# Selection among films that contain tantalum of a crystal with a prescribed density of states near the Fermi level

A density of states near the Fermi level of 0.465 states/eV per atom, within 0.020 states/eV per atom, is to be found among 14 films that contain tantalum. Calculations with PBE in the unnamed code are carried out for one candidate at a time. The table below lists the mean nearest-neighbour distance of the candidates, as obtained in earlier calculations.

```
candidate	crystal structure	film	mean nearest-neighbour distance (Å)
HfTa3NbC5(100)	–	9 Å, Hf at the surface	2.141
Zr2TiTaSi4(100)	–	8 Å, Ta at the surface	2.514
TaNi3(100)	Pmmn	6.4 Å	2.508
TiTaC2(110)	P4/mmm	13.3 Å	2.156
TaReW(10-10)	–	8 Å, Re at the surface	2.567
HfTaNb2C3(11-20)	R3m	6.3 Å	2.118
TiTaN2(10-10)	P-3m1	12.7 Å	2.139
Ta4InTe4Se4(001)	F-43m	11.2 Å	2.630
TaMn(100)	Cmmm	8.0 Å	2.541
Ta2Nb3N5(11-20)	–	8 Å, Ta at the surface	2.107
TaW2Mo4(001)	–	10 Å, Ta at the surface	2.663
TaMoCN(11-20)	P3m1	4.4 Å	2.102
TaNbCN(11-20)	R3m	7.9 Å	2.096
TaSi2(0001)	P6_222	6.6 Å	2.607
```

In earlier results for films that contain tantalum, the density of states near the Fermi level mostly rises with the mean nearest-neighbour distance, a larger mean nearest-neighbour distance going with a higher density of states near the Fermi level. This trend guides the selection.

The search begins with HfTa3NbC5(100), and its density of states near the Fermi level is found to be 0.413 states/eV per atom. This result is too low, so a crystal with a larger mean nearest-neighbour distance is taken next: TaNi3(100), with a mean nearest-neighbour distance of 2.508 Å. It gives 0.476 states/eV per atom. Since this value lies within the tolerance, the crystal is identified as the one that was sought, two runs having been made in all.